### Setting the minimum direct gap of Ga2Cu2Se3S (C2) through control of pressure

This section determines the pressure at which the minimum direct gap of Ga2Cu2Se3S (C2) reaches 1.77 eV, within 0.01 eV. The answer is obtained from G0W0@HSE06 calculations in VASP 6.6.1. Geometries were taken from a prior relaxation with HSE06. The available runs are restricted to the settings 0, 1, 2, 3 and 4 GPa.

A first calculation at 0 GPa gives 1.52 eV. Because the initial run was made at the extreme setting and its value was too low, the search could continue in one direction only. At 1 GPa the value is 1.59 eV. A linear estimate from the last two runs places the target near 3.6 GPa. The closest setting available, 4 GPa, yields 1.77 eV. This lies within the tolerance, and the search is complete after three runs.